### Electron affinity as a selection criterion for films that contain phosphorus

Among 10 films that contain phosphorus we look for a crystal whose electron affinity is 3.17 eV to within 0.10 eV. Each candidate is calculated separately with HISS, using the unnamed plane-wave code. The crystal structures were relaxed beforehand with HSE06. The band gap of each candidate is known from earlier calculations and is listed below.

| candidate | crystal structure | film | band gap (eV) |
|---|---|---|---|
| Ba2CuP2O8(001) | C2/m | 6.6 Å | 4.7 |
| Al2Ga3SbP4(11-20) | R3m | 5.9 Å | 0.9 |
| MgZn2P2(11-20) | P-3m1 | 7.8 Å | 1.9 |
| InHgPSe(11-20) | R3m | 10.5 Å | 1.8 |
| ZnAlPS(11-20) | R3m | 9.6 Å | 2.9 |
| ZnP2(100) | Pna2_1 | 13.8 Å | 2.5 |
| Cd2SiSnP4(100) | I-4 | 8.6 Å | 1.7 |
| Ca2PN3(001) | Cmce | 5.6 Å | 3.6 |
| In4AsP3(11-20) | P3m1 | 8.4 Å | 2.4 |
| Sr2ZnAsP(110) | Cmc2_1 | 16.3 Å | 1.5 |

For films that contain phosphorus, earlier results suggest that a larger band gap usually comes with a smaller electron affinity, so the choice follows that trend.

The search begins with Ca2PN3(001), and the result is 1.41 eV.

A candidate with a smaller band gap should bring the value up. The next one is InHgPSe(11-20), whose band gap is 1.8 eV, and it gives 4.26 eV.

The last two points, taken on a straight line, give about 2.5 eV as the band gap for the target. The nearest remaining crystal is ZnP2(100), at 2.5 eV, and it yields 3.16 eV.

ZnP2(100) meets the target with 3.16 eV, after three runs.